### Choice of pressure to reach a specified minimum direct gap for Na2S (P6_3/mmc)

The question addressed here is which pressure gives Na2S (P6_3/mmc) a minimum direct gap of 3.1 eV, to within 0.1 eV. Runs are carried out with HSE06@PBE in GPAW. Note on method: the structures were relaxed with PBE ahead of, and independently of, the calculations reported here. Only the settings 0, 2, 4 and 8 GPa are available for these runs.

The first run, at 0 GPa, gives 2.6 eV.

The first run was made at one end of the range of settings, and its value came out too low. Only settings on one side of it therefore remain, so 2 GPa was run next, giving 2.8 eV.

The last two points, joined by a straight line, meet the target at around 5.0 GPa. Taking the nearest available setting, 4 GPa, the result is 3.0 eV.

With this the target of 3.1 eV is met to within tolerance, and no further runs are needed.